In this example we wanted to know at which pressure the band gap of LaLuO3 (R-3c) reached 3.815 eV, within 0.003 eV. We answered this with PBEsol calculations in VASP. We restricted ourselves to 0, 4, 8, 12 and 16 GPa, because no calculations could be carried out at any other setting.

We began with a run at 0 GPa, which gave 3.822 eV.

We had started at one end of the range, and the result there was already too high. Because no setting lay further out on that side, the search could only continue in the other direction. The next run used 8 GPa and returned 3.782 eV.

Between 0 GPa and 8 GPa the value had crossed the target. A run at 4 GPa, between the two, gave 3.815 eV.

Since this was close enough to the target of 3.815 eV, no further runs were needed.

To review the procedure, the table below shows every run in the order in which it was performed.

| pressure (GPa) | band gap (eV) |
|---|---|
| 0 | 3.822 |
| 8 | 3.782 |
| 4 | 3.815 |